Looking for a band gap of 3.108 eV within 0.200 eV among 15 crystals that contain sodium, calculating one candidate at a time with r2SCAN+rVV10 in VASP 6.6.1. Here is the mean atomic mass for every candidate, known before the search:

| candidate | mean atomic mass (u) |
|---|---|
| NaTiO3 (P4mm) | 24 |
| Na2LiPb (F-43m) | 65 |
| NaTlSe2 (R-3m) | 96 |
| Na2S (antifluorite) | 26 |
| NaLaSn2O6 (P4/mmm) | 50 |
| NaN3 (R-3m) | 16 |
| NaScSn2O6 (P4/mmm) | 40 |
| NaNbO3 (R3m) | 33 |
| NaCuCl2 (R-3m) | 39 |
| NaMgBO3 (C2/c) | 18 |
| Na3Bi (P6_3/mmc) | 69 |
| NaInO (P4/mmm) | 51 |
| NaCdF3 (cubic perovskite) | 38 |
| NaSn2BiO6 (P4/mmm) | 57 |
| Na4SeS5 (Cm) | 33 |

For crystals that contain sodium, past results show mean atomic mass and band gap mostly moving in opposite directions: a higher mean atomic mass, a smaller band gap. That steers the search.

Starting with NaNbO3: 2.770 eV. Too low, so we chose Na2S, with a lower mean atomic mass of 26 u. It gives 3.065 eV. So this crystal is the one the search was after. Done after two runs.